# Setting the electron affinity of AlN (zinc blende) through the choice of thickness of a film with (110) faces

For AlN (zinc blende), the thickness of a film with (110) faces giving an electron affinity of 2.584 eV within 0.010 eV is located with HSE06@PBE calculations in GPAW 26.7.0. Before the calculations, each structure was relaxed with r2SCAN. Computations were restricted to 6.2, 7.7, 9.3 and 10.8 Å.

Starting at 9.3 Å, the result is 2.645 eV. This exceeds the target, and a single point does not show which way to move. A run at 7.7 Å gives 2.747 eV.

Reversing direction, the run at 10.8 Å gives 2.590 eV, as the last step had moved away from the target. The target of 2.584 eV is thus met within tolerance, after three runs.